The search covers 12 crystals of three elements. Target: a minimum direct gap of 3.92 eV, within 0.20 eV. Each run is one HISS calculation in the unnamed code for one candidate.

The table lists the mean nearest-neighbour distance for each candidate. These values come from earlier calculations.

```json
[
  {"candidate": "AlIn6Sb7", "structure": "R3", "mean nearest-neighbour distance (Å)": 2.76},
  {"candidate": "GaIn6As7", "structure": "R3", "mean nearest-neighbour distance (Å)": 2.56},
  {"candidate": "ScIn3C3", "structure": "P6_3/mmc", "mean nearest-neighbour distance (Å)": 2.25},
  {"candidate": "In6BSb7", "structure": "R3", "mean nearest-neighbour distance (Å)": 2.62},
  {"candidate": "BaTiO3", "structure": "P4mm", "mean nearest-neighbour distance (Å)": 2.07},
  {"candidate": "GaIn6P7", "structure": "R3", "mean nearest-neighbour distance (Å)": 2.47},
  {"candidate": "LuIn3C3", "structure": "P6_3/mmc", "mean nearest-neighbour distance (Å)": 2.28},
  {"candidate": "MgCdGe", "structure": "half-Heusler", "mean nearest-neighbour distance (Å)": 2.77},
  {"candidate": "BaTiS3", "structure": "P4mm", "mean nearest-neighbour distance (Å)": 2.51},
  {"candidate": "BaTiO3", "structure": "R3m", "mean nearest-neighbour distance (Å)": 2.04},
  {"candidate": "TiSiC2", "structure": "P-4m2", "mean nearest-neighbour distance (Å)": 1.93},
  {"candidate": "GaIn6Sb7", "structure": "R3", "mean nearest-neighbour distance (Å)": 2.75}
]
```

Earlier results for crystals of three elements show that a larger mean nearest-neighbour distance mostly goes with a smaller minimum direct gap. This guides the choice. We start with MgCdGe. The result is 0.76 eV. Since the result is too low, we choose a crystal with a smaller mean nearest-neighbour distance. This is BaTiO3 (P4mm), at 2.07 Å. Its result is 4.59 eV. From a straight line through the two most recent points, a mean nearest-neighbour distance of about 2.19 Å is expected to meet the target. Among those left, ScIn3C3 (2.25 Å) is nearest, and its result is 1.64 eV. Result: no match. By the search rule and the data so far, the mean nearest-neighbour distance should lie between 2.07 Å and 2.25 Å. The remaining candidates all fall outside this range. Closest result: BaTiO3 (P4mm), with 4.59 eV.